The task is to find, among 11 films with (10-10) faces, one with an ionisation energy of 5.554 eV ± 0.070 eV. Candidates are calculated one after another with PBEsol in Quantum ESPRESSO.

Earlier calculations give the band gap for every candidate, as the following table shows.

```
candidate         crystal structure    film  band gap (eV)
HgS(10-10)                 wurtzite  10.8 Å           0.41
MgTe(10-10)                wurtzite   4.0 Å           2.88
Sr4Se3S(10-10)                 R-3m   6.3 Å           1.07
Al2GaInO6(10-10)              P-3m1   8.2 Å           1.71
AlInO3(10-10)              P6_3/mmc  11.3 Å           1.34
AgCl(10-10)                wurtzite   3.6 Å           1.81
HgSe(10-10)                  P3_121  13.5 Å           0.88
Pb6Te5Se(10-10)               P-3m1   3.9 Å           0.44
ZnS(10-10)                 wurtzite  16.4 Å           2.21
GaF3(10-10)                    R-3c   7.2 Å           3.64
HgTe(10-10)                  P3_221   5.2 Å           0.32
```

A guide for the search comes from earlier results for films with (10-10) faces. Within this group, a larger band gap mostly goes with a higher ionisation energy. The first run is for ZnS(10-10) and gives 5.974 eV. The result lies above the target, which points to a smaller band gap. The next candidate is AgCl(10-10), with 1.81 eV, and it gives 5.595 eV. That is within the tolerance, so this is the crystal the search was meant to find.